## Finding the share of N replaced by As that gives LaN (rock salt) the wanted mean nearest-neighbour distance

At what share of N replaced by As does the mean nearest-neighbour distance of LaN (rock salt) come to 2.961 Å, within 0.020 Å? This is settled by calculations with VASP 6.6.1 using PBE. Because runs can be performed only at 0, 25, 50, 75 and 100 %, the discussion that follows is confined to these settings.

The search begins at 25 %, where the result is 2.793 Å. Being too low, the value calls for a second run to find the direction, and at 75 % this yields 3.012 Å. Because the target falls between what was found at 25 % and at 75 %, the search continues at 50 %, between the two, and obtains 2.907 Å. The target of 2.961 Å falls between the results for 50 % and 75 %, two neighbouring settings, and since neither is within the tolerance, the search concluded without a match. The closest result is that of 75 %, at 3.012 Å, while a straight line between the two points meets the target at about 63 %.